TiSi (Pnma): uniaxial stress as controlled by strain along [010] under uniaxial stress

The aim is to find the strain along [010] under uniaxial stress at which TiSi (Pnma) has a uniaxial stress of 1.77 GPa (tolerance 0.40 GPa). Calculations were run with r2SCAN in VASP 6.6.1. The available settings are limited to -1.6, -0.8, +0.8 and +1.6 %.

At +1.6 %, the starting point, the result is 3.61 GPa.

The value so far is too high. Since more stretching needs more tensile stress, the next run used -0.8 %, which gave -1.82 GPa.

On a straight-line estimate the target falls at about +0.79 %, so the next run is at the nearest setting, +0.8 %. It gives 1.81 GPa.

The result falls within the tolerance, which completes the search.